Here we search for the pressure that brings the density of TaVSe5 (I4mm) to 4.52 g/cm³ within 0.02 g/cm³, using PBEsol in the unnamed plane-wave code. Only 0, 1, 2 and 4 GPa can be chosen as settings for a run.

We begin with 0 GPa, which gives 4.12 g/cm³. The current value is too low, and since pressure raises the density, we choose 2 GPa for the next run. It yields 4.30 g/cm³.

Drawing a straight line through the last two points, we expect the target at about 4.4 GPa. At 4 GPa, the nearest setting we can use, the result is 4.53 g/cm³. That is within the tolerance, and the search ends here.